The aim of this part is to find the pressure at which the change in volume per atom of TaSbCl (P3m1) reaches −3.48 %, to within 0.30 %, using PBE+D3(BJ) calculations in VASP. Only the settings 2, 4, 6 and 8 GPa were available for the runs.

I started with a run at 8 GPa, which gives −10.20 %. A value below the target was obtained in the first run, which used a setting at one end of the range. The search is therefore continued on the one remaining side, with 6 GPa. The result is −8.38 %. From a linear estimate based on the last two runs, the target should be reached at about 0.6 GPa. Running at the nearest available setting, 2 GPa, gives −3.59 %. This meets the target: at 2 GPa the result is −3.59 %, after three runs in total.

For reference, every run from this search is collected in the following table, in the order they were made.

```
pressure (GPa)	change in volume (%)
8	-10.20
6	-8.38
2	-3.59
```